At which biaxial strain in the (100) plane does the band gap of GaAlN2 (Cm) come to 4.22 eV, within 0.01 eV? I answered this with calculations using HSE06@PBE in GPAW. I took the geometries from a prior relaxation with PBE. Only -3.6, -2.4, -1.2 and 0 % can be used as settings.

I started at 0 %, which gives 4.03 eV.

The value from the first run, taken at an end of the range, was too low. The settings left to try all lie on the same side of it. Of these, -1.2 % is next, with a result of 4.22 eV. That is close enough to the target of 4.22 eV, and no further runs were needed.